### Tuning the density of InCuTe2 (I-42d) by biaxial strain in the (100) plane

This section determines the biaxial strain in the (100) plane at which the density of InCuTe2 (I-42d) reaches 5.799 g/cm³, within 0.005 g/cm³. The answer is obtained from SevenNet-l3i5 calculations in SevenNet 0.13.0. The available runs are restricted to the settings -0.75, 0, +0.75 and +1.5 %.

Starting at 0 %, the calculation returns 5.764 g/cm³. As the current value is too low and stretching a crystal usually lowers its density, the search moves to -0.75 %. The result there is 5.796 g/cm³. This lies within the tolerance, and the search is complete after two runs.